**Searching crystals that contain phosphorus for a target bulk modulus**

Using PET-OMat-S in UPET, we look through 11 crystals that contain phosphorus one by one for a bulk modulus of 221.8 GPa, within 6.0 GPa. Earlier calculations give the following mean nearest-neighbour distances for the candidates.

| candidate | structure | mean nearest-neighbour distance (Å) |
|---|---|---|
| B2PN | Pmc2_1 | 1.697 |
| CaCdPCl | Pmm2 | 2.634 |
| TaNb5As3P3 | Cm | 2.570 |
| Cu6AsP3 | R-3m | 2.329 |
| VMoP2 | P3m1 | 2.411 |
| SrMg2AsP | P3m1 | 2.752 |
| Al2PN | Pmc2_1 | 2.038 |
| In12Bi2SbAs3P6 | P1 | 2.637 |
| Cu6BiPS8 | F-43m | 2.259 |
| Co2Sb2PS | Pm | 2.344 |
| Ga2B2Sb3P | Fmm2 | 2.246 |

For crystals that contain phosphorus, previous results suggest that the bulk modulus is usually lower when the mean nearest-neighbour distance is larger. This steers the search. The search begins with Al2PN, giving 120.4 GPa. The value falls short of the target, which points to a smaller mean nearest-neighbour distance. The next candidate is B2PN, with 1.697 Å, giving 222.6 GPa. That makes this the crystal we were after, and the search is complete.